The task is to find a crystal with an ionisation energy of 5.95 eV, within 0.20 eV. There are 12 films that contain silicon to choose from. We calculate them one by one with HSE06@PBE in GPAW. The atomic positions and cells had been relaxed with PBE before these runs.

For each candidate, earlier calculations provide the band gap. The following table collects them.

| candidate | crystal structure | film | band gap (eV) |
|---|---|---|---|
| Si3GeO8(001) | Immm | 9.2 Å | 3.959 |
| HfSiO4(110) | F-43m | 11.7 Å | 2.571 |
| SnSiO4(010) | Cmmm | 9.8 Å | 2.883 |
| Si2Sn(010) | Imm2 | 6.2 Å, H-capped | 1.715 |
| Si2Ge(100) | C2/m | 5.9 Å, H-capped | 2.167 |
| Si2Ge3Sn(100) | Pmn2_1 | 6.2 Å, H-capped | 2.106 |
| SiO2(100) | P4_32_12 | 10.2 Å | 4.094 |
| Si4Ge(100) | C2/m | 11.3 Å, H-capped | 1.768 |
| ZnSiN2(11-20) | P3m1 | 10.7 Å | 2.364 |
| Si3GeC2(110) | C222_1 | 13.7 Å | 1.174 |
| K2SiF6(110) | Fm-3m | 5.8 Å | 8.795 |
| Si2N2O(110) | Cmc2_1 | 9.4 Å | 5.075 |

We choose the next candidate with a rule from earlier results. For films that contain silicon, the ionisation energy is mostly higher when the band gap is larger.

The search begins with Si3GeO8(001), which gives 8.86 eV. The result is too high. A crystal with a smaller band gap should help. We choose Si3GeC2(110), at 1.174 eV, and get 5.03 eV. The straight line through the last two results reaches the target at a band gap of about 1.843 eV, and Si4Ge(100) (1.768 eV) is closest among those left. It gives 5.14 eV. This is too low. So we pick a crystal with a larger band gap: HfSiO4(110), with 2.571 eV. It gives 6.82 eV. Linear estimate puts the band gap at about 2.155 eV, so Si2Ge(100) (2.167 eV) is next. It gives 5.24 eV. The result is too low. A crystal with a larger band gap should help. We choose ZnSiN2(11-20), at 2.364 eV, and get 6.06 eV. The result is close enough to 5.95 eV, and the search stops here.